# The pressure at which LaScO3 (P3m1) reaches a chosen lattice parameter c

The aim of this search is to find the pressure at which the lattice parameter c of LaScO3 (P3m1) reaches 5.619 Å, within 0.020 Å. The question is answered with PBE calculations in Quantum ESPRESSO. Runs can be carried out only at 0, 3, 6 and 12 GPa, so the answer has to be found among these settings.

The initial run is made at 0 GPa and gives 5.955 Å. Pressure usually shortens the lattice parameters, as is known from physics. With the current value too high, this fixes the side on which the next setting lies, and 3 GPa was therefore run. Its result was 5.846 Å.

By a linear estimate from the two most recent runs, the target lies at about 9.2 GPa. The calculation at the nearest available setting, 12 GPa, gives 5.630 Å. With this result the target of 5.619 Å is met within the tolerance, and the search ends.